Using PBEsol in Quantum ESPRESSO, I searched for the pressure at which SrCl2 (fluorite) has a volume per atom of 26.443 Å³, within 0.050 Å³. Runs were only possible at 0, 0.5, 1 and 1.5 GPa, so the answer is limited to those points.

Starting at 0 GPa, the result is 27.451 Å³. The value so far is too high. Since pressure lowers the volume per atom, the next setting to try is 1 GPa, which gave 26.777 Å³. The last two results, joined by a straight line, hit the target at roughly 1.50 GPa. So next is 1.5 GPa, giving 26.472 Å³. That matches 26.443 Å³ within tolerance, so the search is done.